Selection among crystals that contain arsenic by band gap

The target is a band gap of 0.57 eV, with a tolerance of 0.03 eV, and the candidates are 10 crystals that contain arsenic. Their band gap is calculated individually with PBEsol in Elk. The geometries on which these values rest were obtained by relaxation with HSE06.

The candidates are listed below with their mean atomic mass, which is known beforehand.

| candidate | mean atomic mass (u) |
|---|---|
| BAs (zinc blende) | 42.9 |
| Al2AsP (P-4m2) | 40.0 |
| MgSiAs2 (I-42d) | 50.6 |
| NaAsSe2 (R3m) | 64.0 |
| B2AsP (P-4m2) | 31.9 |
| GaAs (wurtzite) | 72.3 |
| GaAs (zinc blende) | 72.3 |
| Cu3As (ReO3 type) | 66.4 |
| LiAsSe2 (R3m) | 60.0 |
| GaBAsP (R3m) | 46.6 |

The selection relies on a trend found earlier for crystals that contain arsenic: a higher mean atomic mass mostly accompanies a smaller band gap.

The search begins with Al2AsP. Its band gap is 1.13 eV. The value lies above the target. Choosing a higher mean atomic mass, the next candidate is NaAsSe2 at 64.0 u, giving 0.47 eV. A straight line through the last two results places the target at a mean atomic mass of about 60.4 u. Of the remaining candidates, LiAsSe2 comes nearest (60.0 u), and it gives 0.48 eV. Since the value is too low, the search moves to a lower mean atomic mass and takes GaBAsP (46.6 u), which yields 0.58 eV. Since this crystal matches the target of 0.57 eV, the search concludes with it.